We search 12 crystals that contain indium for a volume per atom of 12.68 Å³, within 0.80 Å³. Candidates are calculated one by one with PET-OMat-S in UPET 0.3.1.

The table gives the known mean atomic mass of each candidate.

| candidate | structure | mean atomic mass (u) |
|---|---|---|
| Sc3InC | Pm-3m | 52.34 |
| InTlS2 | R-3m | 95.83 |
| GaInAs2 | Pmn2_1 | 83.60 |
| GaInSb2 | P4/mmm | 107.02 |
| AlGaInSb3 | Cm | 96.13 |
| AlInCu2Se4 | I-4 | 73.10 |
| Al2In3SbAs4 | R3m | 81.99 |
| SrGa2In2 | Imm2 | 91.34 |
| YAl3Ga3InN8 | Pm | 37.87 |
| NbIn2Ni9 | P4/mmm | 70.90 |
| AlIn7Sb5P3 | P3m1 | 95.78 |
| InPt5As | P4/mmm | 166.45 |

Among crystals that contain indium, those with a higher mean atomic mass mostly have a larger volume per atom, according to earlier results. The search follows this. The first candidate is GaInSb2. Its volume per atom comes out as 26.72 Å³. The result exceeds the target, so a lower mean atomic mass is needed. YAl3Ga3InN8 has 37.87 u and gives 12.57 Å³. This crystal fits. No further candidate is needed.